# Search over biaxial strain in the (0001) plane for the mean nearest-neighbour distance of PdTe (NiAs type)

The aim was a mean nearest-neighbour distance of 2.8094 Å for PdTe (NiAs type), with a tolerance of 0.0020 Å, reached by varying the biaxial strain in the (0001) plane. All runs were done in the unnamed code at the r2SCAN level. Runs were available for -1.5, -0.75, 0, +0.75 and +1.5 %, and only for these.

The first run, at +1.5 %, gave 2.8277 Å. It is known that stretching a crystal usually moves its atoms apart. With the value too high, +0.75 % was chosen next and gave 2.8190 Å.

A linear estimate from the last two runs put the target at about −0.08 %. The run was made at 0 %, the closest setting available, and gave 2.8091 Å. This was within the tolerance, and the search ended after three runs.

Every run mentioned above appears in the table that follows, ordered as it was carried out.

```
strain (%)  mean nearest-neighbour distance (Å)
1.5                                      2.8277
0.75                                     2.8190
0                                        2.8091
```